Our goal: tune the strain along [001] under uniaxial stress until the band gap of W3MoO12 (P4) comes to 0.67 eV, to within 0.01 eV. Each run is a PBE calculation done in SIESTA. The settings we can run are -2, -1, 0, +1 and +2 %, and those are the only ones available to us.

Starting at 0 %, we get 0.70 eV.

The result is too high, and we need a second point to know which way to move. At -1 % we get 0.67 eV. This result is close enough to the target of 0.67 eV, which ends the search.